Finding the strain along [0001] under uniaxial stress that sets the minimum direct gap of Zn2TeSe (P3m1)

We wish to know the strain along [0001] under uniaxial stress at which the minimum direct gap of Zn2TeSe (P3m1) comes to 0.45 eV, give or take 0.01 eV. Calculations with PBE, carried out in VASP, will settle the question. It should be borne in mind that the computations are limited to -3.6, -2.4, -1.2 and 0 %.

At -1.2 % the calculation gives 0.51 eV.

Too high so far. To learn which way the value moves, we add a run at -3.6 %, which yields 0.60 eV.

The straight line through the last pair of points crosses the target at about +0.4 %, so the next run is at 0 %, the nearest setting. It yields 0.45 eV.

This lies within the tolerance, so we are finished after three runs.

Collecting the runs together in the order in which they were made gives the following table.

| strain (%) | minimum direct gap (eV) |
|---|---|
| -1.2 | 0.51 |
| -3.6 | 0.60 |
| 0 | 0.45 |